Ca4As2O (I4/mmm): finding the right strain along [001] under uniaxial stress for a target maximum zone-centre phonon frequency without LO shift

So for Ca4As2O (I4/mmm), we're looking for the strain along [001] under uniaxial stress where the maximum zone-centre phonon frequency without LO shift comes out at 395.1 cm⁻¹, within 0.6 cm⁻¹. The runs are MACE-MPA-0, done in MACE. Runs are possible at -1, 0, +1 and +2 %. That's the full list.

First run: +2 %. Result: 407.3 cm⁻¹. The first run used the extreme setting. Its value came out too high. That leaves one direction. We try 0 % and get 399.5 cm⁻¹.

Draw a straight line through the last two runs. It hits the target at about -1.1 %. The nearest setting we can use is -1 %. There we get 395.4 cm⁻¹. That is inside the tolerance. We end the search after three runs.